# Picking a crystal by its band gap from among films that contain rubidium

I had 15 films that contain rubidium and wanted one with a band gap of 0.92 eV, give or take 0.20 eV. Using PBE in the unnamed plane-wave code, I calculated the band gap for one candidate after another.

For each candidate, the mean nearest-neighbour distance is known from earlier calculations. Here are the values.

```
candidate,crystal structure,film,mean nearest-neighbour distance (Å)
Rb2Se(110),antifluorite,11.5 Å,3.43
RbCl(001),rock salt,13.4 Å,3.32
RbLuSO(11-20),R3m,3.7 Å,2.38
RbBiO2(001),C2/c,12.6 Å,2.29
CsRb4Ca2As3(100),I4/mmm,10.9 Å,3.32
Rb2NiTe2(010),Immm,8.2 Å,2.91
Rb3As(0001),P6_3/mmc,10.9 Å,3.63
RbScO2(11-20),P6_3/mmc,6.6 Å,2.20
RbKY2F8(11-20),–,"8 Å, Rb at the surface",2.27
RbKCl2(110),P4/mmm,16.4 Å,3.23
RbF(001),rock salt,14.4 Å,2.83
Rb2K3Cl5(110),–,"11 Å, Rb at the surface",3.16
RbTlSnF6(11-20),P3m1,6.2 Å,2.14
RbAu(110),CsCl type,11.9 Å,3.57
Rb2SnO2(100),P2_12_12_1,11.8 Å,2.38
```

Among films that contain rubidium, earlier results suggest that a larger mean nearest-neighbour distance mostly goes with a smaller band gap. That gave me a way to choose.

The first candidate is Rb2SnO2(100), and its band gap comes out as 1.94 eV. The result is above the target, so I picked RbF(001), whose mean nearest-neighbour distance is larger at 2.83 Å. It gives 4.87 eV. The rule of thumb failed for RbF(001), whose result moved away from the target. So the mean nearest-neighbour distance is only part of the picture, and I continued. Since the value is too high, I chose Rb3As(0001), with a mean nearest-neighbour distance of 3.63 Å, which is larger. The result is 0.00 eV. Fitting a straight line to the last two results suggests a mean nearest-neighbour distance of about 3.48 Å. The nearest remaining candidate, Rb2Se(110) with 3.43 Å, gives 1.54 eV. By a straight line through the last two points, the target should lie at a mean nearest-neighbour distance near 3.51 Å. I chose RbAu(110) (3.57 Å) and got 0.93 eV. This is the crystal I was looking for, and the search ends after five runs.